We ask at which biaxial strain in the (110) plane the mean nearest-neighbour distance of InAgSe2 (I-42d) reaches 2.607 Å, within 0.001 Å, and answer with LDA calculations in SIESTA. We restrict the search to -0.5, 0, +0.5 and +1 %, since these are the only settings at which a run is possible.

At 0 %, our first run yields 2.604 Å. The last value is too low, and stretching a crystal usually moves its atoms apart. So we step to +1 %, where the calculation returns 2.610 Å.

The last two runs, joined by a straight line, put the target at about +0.50 %. We take +0.5 % as the nearest setting and find 2.607 Å. With this value inside the tolerance, the search is complete after three runs.